The search covers 12 crystals of three elements, with the aim of finding a volume per atom of 15.9 Å³ (tolerance 0.4 Å³). Candidates were calculated one after another with PBE in VASP 6.6.1.

Known values of the mean atomic mass for the candidates are as follows.

| candidate | mean atomic mass (u) |
|---|---|
| SbTe2O3 (R-3m) | 70.83 |
| MgZn5O6 (P-4m2) | 37.27 |
| Sr2NbH4 (Fmmm) | 38.88 |
| Ga3BiO4 (P4/mmm) | 60.27 |
| ScNb2O3 (Cmmm) | 46.46 |
| InWSe3 (P6_3/mmc) | 107.11 |
| Zn13Au4Sn3 (P1) | 99.70 |
| NbInS4 (P6/mmm) | 55.99 |
| Hf2Al3B (Pmmm) | 74.79 |
| Y2Ta2F (P-6m2) | 111.74 |
| B3N2Cl (P6/mmm) | 15.98 |
| Al2BAs2 (P4/mmm) | 42.92 |

Earlier results for crystals of three elements show that those with a higher mean atomic mass mostly have a larger volume per atom. This trend guided the choice of candidates.

1. Starting with Al2BAs2, the volume per atom comes out as 18.1 Å³.
2. The result is too high. The next candidate, B3N2Cl, has a lower mean atomic mass (15.98 u) and gives 15.8 Å³.

This crystal meets the criterion, and the search stops here.